Which pressure puts the transverse speed of sound of BN (zinc blende) at 10.689 km/s, allowing 0.009 km/s either way? Runs with PBEsol in Quantum ESPRESSO provide the answer. The calculations could be run only at 0, 5, 10 and 20 GPa.

A first run at 0 GPa returns 10.515 km/s. Starting at one end of the range gave a value below the target. The search can now only go in one direction. It continues with 10 GPa. The result there is 10.612 km/s.

The last two runs define a straight line. It hits the target at roughly 17.9 GPa. At 20 GPa, the nearest setting, the value is 10.691 km/s. That counts as a match for 10.689 km/s. The search stops after three runs.